We vary the biaxial strain in its plane for MoSeS (single layer). The goal is a band gap of 0.952 eV, within 0.020 eV. The calculations use GFN1-xTB in tblite. The runs are limited to 0, +1, +2 and +3 %.

We start at 0 %. The result is 1.234 eV. The first run was made at an extreme setting. Its result was too high. That leaves only the settings on one side. The next choice is +1 %, which gives 1.081 eV.

Draw a straight line through the last two results. It meets the target near +1.8 %. The closest setting we can use is +2 %, which gives 0.942 eV. 0.942 eV at +2 % is within the tolerance. The search is complete after three runs.